Problem: find the strain along [111] under uniaxial stress for which the volume per atom of FeCo (CsCl type) equals 11.04 Å³ within a tolerance of 0.01 Å³. Calculations use PBEsol in GPAW. Consider only -2, -1, 0, +1 and +2 %, since runs at any other setting are not possible here.

A first calculation at 0 % gives 11.09 Å³. With the value too high, the next setting is chosen on the side indicated by the fact that stretching a crystal usually gives it more volume. This is -2 %, and the result is 10.97 Å³. The line through the two most recent results meets the target at roughly -0.8 %. Rounded to an available setting, this is -1 %, giving 11.03 Å³. Since this agrees with the target 11.04 Å³ within the tolerance, the search stops here.